Target: a minimum direct gap of 5.13 eV, within 0.20 eV. Candidates: 12 crystals of four elements. Each is calculated in turn with r2SCAN0 in VASP. Before these calculations, each structure was relaxed with r2SCAN. Known mean atomic mass of the candidates:

```
candidate           mean atomic mass (u)
Y6ScInN8 (P2/m)                    50.33
Ga5Sb2As2P (R3m)                   77.30
Al4SbAs2P (P-42m)                  51.31
Ti2SnPb3O9 (Pm)                    65.34
Ag2HgSiTe4 (I-42m)                119.35
Y2CN2O2 (P-3m1)                    35.69
GaSbTeS2 (Imm2)                    76.64
Mg4Te2SeS (P-42m)                  57.93
KScSn2O6 (Amm2)                    41.75
CsKNb2O6 (P4/mmm)                  45.38
Al2GaInSb4 (P-4m2)                 90.69
KAs4IO6 (P6/mmm)                   46.81
```

Among crystals of four elements, a higher mean atomic mass has mostly gone with a smaller minimum direct gap in earlier results. The choice follows this trend.

Y6ScInN8 comes first. Its minimum direct gap is 2.46 eV. Below the target. Y2CN2O2 has a lower mean atomic mass, 35.69 u, and gives 6.11 eV. A straight line through the last two results puts the target at a mean atomic mass of about 39.62 u. KScSn2O6 comes nearest among those left, at 41.75 u, and gives 5.04 eV. A match. Search finished after three runs.